This workflow looks for the pressure that brings the minimum direct gap of ScCl3 (ReO3 type) to 3.74 eV, with a tolerance of 0.01 eV. The calculations use r2SCAN in the unnamed plane-wave code. Runs are available only at the following settings: -2, -1, 0, 0.3, 0.7, 1.5, 3, 5, 7.5 and 10 GPa.

At -2 GPa, the first calculation gives 3.55 eV. Because the first run was made at an extreme setting and came out too low, every remaining choice lies on one side of it. The workflow therefore moves to 1.5 GPa, and this run returns 3.70 eV. A straight line through the last two runs reaches the target at about 2.43 GPa. The nearest available setting is 3 GPa, which gives 3.74 eV. That is close enough to the target of 3.74 eV, and the search stops after three runs.